We look for the pressure that brings the band gap of Al4SbAsP2 (Pmm2) to 0.524 eV, allowing a tolerance of 0.020 eV. The calculations use revTPSS in VASP 6.6.1. Calculations are available only at 0, 2, 4 and 8 GPa, so the answer has to be one of these settings.

We begin at 4 GPa and obtain 0.344 eV. Too low so far. Since one run alone does not show which way to go, a second one follows at 2 GPa, yielding 0.427 eV.

Fitting a straight line to the last two runs puts the target at about -0.3 GPa. We take 0 GPa, as close as we can get, and find 0.517 eV. We have thus reached 0.524 eV within the tolerance, and the search finishes here.